## Finding the pressure that gives Y (hcp) the wanted density of states near the Fermi level

This memo records a search for the pressure at which Y (hcp) reaches a density of states near the Fermi level of 1.944 states/eV per atom, give or take 0.006 states/eV per atom. All runs use PBEsol in the unnamed plane-wave code. I can run the calculation at 0, 1.5, 3 and 4.5 GPa and at no other setting.

My first setting was 4.5 GPa, which gives 1.833 states/eV per atom.
I began at one end of the available settings. The value was too low, so the only settings left to try were on one side, and I continued with 1.5 GPa. It gave 1.915 states/eV per atom.
A straight line through the last two runs reaches the target at about 0.4 GPa. The nearest available setting is 0 GPa, which gives 1.944 states/eV per atom.
That meets the target within tolerance. I ended the search after three runs.

All runs from the steps above appear below in chronological order.

| pressure (GPa) | DOS within 0.2 eV of the Fermi level (states/eV per atom) |
|---|---|
| 4.5 | 1.833 |
| 1.5 | 1.915 |
| 0 | 1.944 |